**Which thickness of a film with (111) faces gives Ir2P (antifluorite) the mean nearest-neighbour distance we want**

So for Ir2P (antifluorite), we're looking for the thickness of a film with (111) faces where the mean nearest-neighbour distance comes out at 2.395 Å, within 0.001 Å. The runs are PET-OMat-S, done in UPET. The choices are 9.7, 12.9, 16.1 and 19.4 Å. Those are the only settings we can run.

At 12.9 Å, the result is 2.400 Å. That's our starting point.
We're above the target. Which way to move? One run can't say. So we try 9.7 Å, and get 2.395 Å.
Close enough to 2.395 Å. We can stop.